## Dependence of the birefringence of ZnAl2O4 (spinel) on biaxial strain in the (001) plane

The biaxial strain in the (001) plane at which ZnAl2O4 (spinel) has a birefringence of 0.008 (tolerance 0.003) is determined from a series of PBE calculations with VASP. Calculations are available only at -3, -1.5, 0, +1.5 and +3 %.

Starting at 0 %, the value obtained is 0.000. Too low, and with a single point the direction is undetermined. A second run at +1.5 % yields -0.013. A straight line through the last two runs reaches the target at about -0.9 %. The nearest available setting is -1.5 %, which gives 0.013. No setting meets the tolerance. The neighbouring settings -1.5 % and 0 % bracket the target 0.008, but neither result is close enough. The closest is -1.5 %, with 0.013. Linear interpolation between the two results reaches the target at about -0.9 %.

The following table lists all runs, ordered by time of execution.

```
strain (%)  birefringence, extraordinary less ordinary index
0                                                      0.000
1.5                                                   -0.013
-1.5                                                   0.013
```